**Tuning the lattice parameter c of PdTe2 (CdI2 type) by pressure**

For PdTe2 (CdI2 type), we look for the pressure that gives a lattice parameter c of 5.1383 Å within 0.0070 Å, using PBE calculations in GPAW. The setup permits runs at 0, 1, 2 and 3 GPa. No intermediate or further settings enter the calculation.

We begin with a run at 0 GPa. It gives 5.1935 Å. So far the value is too high. We know that pressure usually shortens the lattice parameters. The next run therefore uses 1 GPa and returns 5.1391 Å. The value falls within the tolerance. We stop the search.